Among 11 crystals that contain tin, one is sought whose band gap equals 4.2 eV, to within 0.2 eV. Candidates are calculated one after another with mBJ, using VASP. The calculations rest on crystal structures obtained beforehand by relaxation with PBE.

The table below gives the mean atomic mass, known in advance, for every candidate.

```
candidate      structure  mean atomic mass (u)
Si3SnO8              P-4                  27.6
SnSe2O6             Pa-3                  41.4
Hf4SiGeSn2O16      P-4m2                  54.5
Zr2SiSnO8          I-4m2                  38.1
HfSn3F10            Pmmm                  51.8
SnPbTeS              R3m                 121.4
SiSnN2O               Cc                  38.2
GeSnTe2             R-3m                 111.6
MgZn2CdSn2O8          Pm                  45.2
SnPb3S4             Cmmm                 108.6
ZrHfSn2O6         P4/mmm                  60.3
```

In crystals that contain tin, a higher mean atomic mass has usually been associated with a smaller band gap. This observation, limited to crystals that contain tin, guides the order in which candidates are examined.

For HfSn3F10, the first candidate, the band gap is found to be 3.0 eV.

Because this value is below the target, the next calculation concerns Si3SnO8, whose mean atomic mass is lower, at 27.6 u. It returns 6.0 eV.

According to a straight line through the two most recent results, the target corresponds to a mean atomic mass of about 42.1 u. The candidate closest to this value is SnSe2O6, with 41.4 u, and it produces 4.3 eV.

Accordingly, this is the crystal sought, and no further candidates need to be examined.